We ask at which share of B replaced by Al the volume per atom of GaBP2 (R3m) reaches 17.6 Å³, within 0.2 Å³. PBE calculations in the unnamed code answer this. Calculations are available only at 0, 33.3, 66.7 and 100 %.

Run one uses 100 % and gives 20.9 Å³. The search began at an end of the available settings. That result exceeds the target. The next candidate is 66.7 %, on the only side left. It yields 19.1 Å³. A linear estimate from the last two runs gives about 39 %. We run at 33.3 %, the closest setting, and obtain 17.5 Å³. The target is reached within the tolerance. In total, three runs were made.